# Screening crystals of space group P3m1 for a target band gap

Which of 8 crystals of space group P3m1 has a band gap of 1.916 eV, to within 0.070 eV? To answer this, candidates are calculated one after another with revPBE+D3(BJ), using GPAW 26.7.0. The structures used here were relaxed beforehand with PBEsol.

Each candidate's mean atomic mass, known beforehand, is given in the following table.

\begin{tabular}{lr}
\hline
candidate & mean atomic mass (u) \\
\hline
MgZn2CdS4 & 49.46 \\
MgZn2CdO4 & 41.43 \\
Ga2InSb2As & 95.45 \\
HgCdSe2 & 117.74 \\
Ga2InAsN2 & 59.53 \\
MgZnO2 & 30.42 \\
MgZn2CdSe4 & 72.92 \\
Ga2InAsP2 & 65.19 \\
\hline
\end{tabular}

The choice among the candidates draws on earlier results for crystals of space group P3m1, in which those with a higher mean atomic mass mostly have a smaller band gap.

The search started from HgCdSe2, for which the calculated band gap is 0.000 eV. Because the result is too low, a candidate with a lower mean atomic mass followed, namely MgZn2CdS4 with 49.46 u. The calculated value is 1.871 eV. This identifies the crystal sought, and no further candidates need to be examined.